### Selecting from antimony-doped crystals that contain selenium by change in volume per atom

The target is a change in volume per atom of 2.95 %, with a tolerance of 0.10 %, among 10 antimony-doped crystals that contain selenium. Each candidate is calculated in turn with MACE-MPA-0+D3(BJ) in MACE.

Each candidate's distance to the site's neighbours comes from earlier calculations and is shown in the following table.

```
candidate,crystal structure,defect,mean distance to neighbours (Å)
WMoSe4,C2/m,"Sb-doped, cell of 24 atoms",2.697
Mo4Se3S5,P3m1,"Sb-doped, cell of 36 atoms",2.739
TiSn3Se8,P-3m1,"Sb-doped, cell of 36 atoms",2.711
ZrTiSeS3,P3m1,"Sb-doped, cell of 24 atoms",2.814
Al8Se7S,Pm,"Sb-doped, cell of 32 atoms",2.612
WSe2,P6_3/mmc,"Sb-doped, cell of 24 atoms",2.695
Bi4Te3Se3,Cm,"Sb-doped, cell of 30 atoms",3.014
PtSnSe2S2,P3m1,"Sb-doped, cell of 24 atoms",2.649
MoSeS,P-6m2,"Sb-doped, cell of 24 atoms",2.552
GaInSeS,R3m,"Sb-doped, cell of 28 atoms",2.632
```

Earlier results for antimony-doped crystals that contain selenium show that those with a larger distance to the site's neighbours mostly have a smaller change in volume per atom. This guides the choice of candidates. For Sb-doped Bi4Te3Se3, the first candidate, the result is -0.55 %. The result falls short of the target. Moving to a smaller distance to the site's neighbours, the next candidate is Sb-doped WSe2 (2.695 Å), which gives 3.01 %. The search ends here, since this crystal meets the target of 2.95 %.